A crystal with an elastic constant C12 of 132.1 GPa (tolerance 5.0 GPa) is sought among 15 crystals of space group P3m1. Each candidate is calculated in turn, using PET-OMat-S in UPET.

From earlier calculations, the mean nearest-neighbour distance is available for every candidate. These values are tabulated below.

| candidate | mean nearest-neighbour distance (Å) |
|---|---|
| InNiAu2Sn | 2.7402 |
| LaZnAuSb2 | 2.8111 |
| Ti2VCN2 | 2.0935 |
| Cd3HgTe2Se2 | 2.7519 |
| Ga3InSb2As2 | 2.6002 |
| RuWN2 | 2.0042 |
| Al3GaIn2As6 | 2.5153 |
| Si5C | 2.1329 |
| Ta3GeSn2 | 2.7078 |
| Zr2HfCN2 | 2.2926 |
| Hg3TeS2 | 2.6320 |
| Nb3WMo2C3 | 2.1556 |
| AlIn2SbAs4 | 2.6331 |
| Ti2Si3C5 | 1.9315 |
| ZrWSi | 2.5390 |

Previous results show that, for crystals of space group P3m1, the mean nearest-neighbour distances and elastic constants C12 mostly move in opposite directions: a larger mean nearest-neighbour distance goes with a lower elastic constant C12. The choice was made accordingly.

Ti2VCN2 is calculated first: 157.7 GPa. The value exceeds the target. A larger mean nearest-neighbour distance is chosen, that of Zr2HfCN2 (2.2926 Å), giving 129.3 GPa. This crystal is the one sought, and the search ends here.